# Finding the biaxial strain in the (0001) plane that gives GeTe (R3m) the right in-plane stress

To settle which biaxial strain in the (0001) plane yields an in-plane stress of 1.96 GPa for GeTe (R3m), within 0.20 GPa, a series of PBEsol calculations was run in SIESTA 5.4.2. Because runs can only be performed at -2, -1, +1 and +2 %, the question comes down to choosing among these settings.

Starting at −2 %, the calculation returns −2.06 GPa. So far the result is too low. Physics offers a guide here: more stretching needs more tensile stress. Following that hint, the next run uses +1 % and yields 0.95 GPa. A straight line through the last two runs reaches the target at about +2.0 %. The nearest available setting is +2 %, which gives 1.97 GPa. This settles the question: at +2 % the value comes to 1.97 GPa, within range of 1.96 GPa, and it took three runs to get there.